Finding the biaxial strain in the (001) plane that gives Al3Ga3PN5 (Cm) a target density

This section determines the biaxial strain in the (001) plane for which Al3Ga3PN5 (Cm) attains a density of 4.50 g/cm³, to within 0.01 g/cm³, using PBEsol calculations in VASP. The calculations are possible at the settings -1.5, 0, +1.5 and +3 % and at no others.

The initial run is made at 0 % and gives 4.42 g/cm³.

So far the value is too low. Since stretching a crystal usually lowers its density, the next setting should lie on the side that corrects this, and -1.5 % was chosen. It gave 4.50 g/cm³.

This is within the tolerance, and the search ends here after two runs.